We look for a crystal among 10 crystals of space group C2 whose band gap is 0.978 eV, to within 0.200 eV. Each candidate is calculated in turn with WC, using GPAW 26.7.0. Before these calculations, all structures were relaxed with PBE. Known values of the mean atomic mass for the candidates are collected in this table.

| candidate | mean atomic mass (u) |
|---|---|
| ZnAg2SiSe4 | 78 |
| Si2SnO6 | 30 |
| MgHg3Ge2Se8 | 100 |
| ZrSiO4 | 31 |
| Sc4AlInN6 | 34 |
| Nb4As3P | 78 |
| Mg3HgGe2Se8 | 75 |
| Si2Ge3Sn6Pb | 99 |
| Si3GeO8 | 24 |
| Al5Sb2AsP2 | 52 |

In earlier results for crystals of space group C2, crystals with a higher mean atomic mass were mostly found to have a smaller band gap. This is taken into account when selecting the next candidate.

Starting with ZnAg2SiSe4, we obtain a band gap of 0.000 eV. This is too low, so a crystal with a lower mean atomic mass is next: Al5Sb2AsP2, whose mean atomic mass is 52 u. It gives 1.222 eV. The result lies above the target. We therefore move to a higher mean atomic mass and calculate Mg3HgGe2Se8 (75 u), which yields 0.876 eV. This crystal therefore meets the requirement, which completes the search.